The exercise asked at which thickness of a film with (0001) faces the density of states near the Fermi level of Ti (P6/mmm) reached 1.35 states/eV per atom, within 0.02 states/eV per atom. Calculations with PBE in GPAW 26.7.0 were used to answer it. Calculations were limited to the settings 4.7, 7.5, 10.4 and 13.2 Å.

Starting at 7.5 Å, we found 1.62 states/eV per atom. As the first value was too high and its trend unknown, a second run was made at 10.4 Å, which gave 1.39 states/eV per atom.

The result had moved towards the target without reaching it, so 13.2 Å was tried next, with 1.34 states/eV per atom as the result. With the result inside the tolerance around the target of 1.35 states/eV per atom, the search finished after three runs.